## How we set the lattice parameter a of ScAlIn2N4 (Pm) by changing the share of N replaced by O

We used UPET with PET-OMAD-S+D3(BJ) to work out which share of N replaced by O gave ScAlIn2N4 (Pm) a lattice parameter a of 5.888 Å, allowing 0.004 Å either way. Only the settings 0, 6.25, 12.5 and 25 % are admissible for the calculations.

We started at 25 % and got 5.897 Å. That first run, at the outermost setting, gave a value that was too high. Nothing lay past it, so we went the other way to 12.5 %, and the result was 5.875 Å. So the search ended without a setting that hit 5.888 Å. The results for 12.5 % and 25 % sat on either side of it, and no setting lay between those two. Neither was within the tolerance. The nearer was 25 %, giving 5.897 Å. By linear interpolation the target would have been reached at about 19.9 %.